At which biaxial strain in the (110) plane does the minimum direct gap of BN (zinc blende) come to 8.849 eV, within 0.010 eV? This is determined from PBE calculations carried out in FLEUR. The calculations were performed on structures relaxed beforehand with PBEsol. Calculations can be carried out only at -3, -2, -1 and 0 %.

The search begins at -1 %, where the value is 8.758 eV.
As the result is too low and its dependence on the setting is not yet known, a second run follows at 0 %, which yields 8.854 eV.
With this result inside the tolerance, the search ends.
The setting at which the value would be exactly 8.849 eV is estimated by interpolation as about -0.05 %.